# Search over strain along [100] under uniaxial stress for the wanted density of Si2GeN4 (Pm)

The question for Si2GeN4 (Pm) is at which strain along [100] under uniaxial stress its density reaches 4.013 g/cm³, within 0.005 g/cm³. We are answering it with PBEsol calculations in VASP. For now, the set of settings we can run is limited to -3, -1.5, 0, +1.5 and +3 %.

The first run, at 0 %, gives 3.957 g/cm³. So far the result is too low. Since stretching a crystal usually lowers its density, we moved to -3 % next, and that gave 4.010 g/cm³. That result falls inside the tolerance, which completes the search.